The question here is which of 12 films that contain indium has a surface energy of 0.502 J/m², within 0.020 J/m². The surface energy is calculated with PBEsol in the unnamed plane-wave code, one candidate at a time. We begin from the mean nearest-neighbour distance of each candidate, known from earlier calculations and shown in the table below.

| candidate | crystal structure | film | mean nearest-neighbour distance (Å) |
|---|---|---|---|
| InBi(101) | P4/nmm | 3.5 Å | 2.98 |
| In5Sb2P3(11-20) | R3m | 4.3 Å | 2.58 |
| InBiO3(11-20) | R3c | 8.8 Å | 2.13 |
| AlInSbAs(11-20) | P3m1 | 13.0 Å | 2.54 |
| AlInBi2(010) | Amm2 | 9.1 Å | 2.95 |
| AlInAs2(11-20) | R3m | 8.3 Å | 2.49 |
| ZnInAsSe(11-20) | R3m | 16.7 Å | 2.47 |
| InBiSbAs(11-20) | R3m | 6.2 Å | 2.83 |
| In2AgAuO4(11-20) | P-6m2 | 8.2 Å | 2.06 |
| BeInN(001) | Cmce | 5.0 Å | 1.77 |
| InP(001) | rock salt | 13.6 Å | 2.70 |
| In2CuAu3(110) | P4mm | 10.0 Å | 2.78 |

Earlier results help here. Among films that contain indium, those whose mean nearest-neighbour distance is larger mostly have a surface energy that is lower, and this guides the choice. A first calculation for AlInBi2(010) yields a surface energy of 0.474 J/m². This is too low, so we turn to a crystal with a smaller mean nearest-neighbour distance: InBiSbAs(11-20), with 2.83 Å. It gives 0.442 J/m². Here the rule of thumb fails: InBiSbAs(11-20) lies further from the target, which shows that the mean nearest-neighbour distance is not the only factor. Being below the target, this points to a smaller mean nearest-neighbour distance, so we try InP(001) at 2.70 Å. It yields 0.506 J/m². InP(001) meets the target with 0.506 J/m², after three runs in total.